At which biaxial strain in the (001) plane does the mean nearest-neighbour distance of In2Au (antifluorite) come to 2.847 Å, to within 0.001 Å? Calculations with PBEsol in the unnamed plane-wave code are used to answer this. Calculations are available only at the following settings: -0.8, 0, +0.8 and +1.6 %.

At 0 %, the initial calculation yields 2.834 Å. So far the result is too low. It is known that stretching a crystal usually moves its atoms apart. The search therefore moves to +0.8 %, which yields 2.838 Å. The change went the right way but fell short of the target. The setting is therefore moved further, to +1.6 %, where the result is 2.847 Å. With this result inside the tolerance, the search is complete after three runs.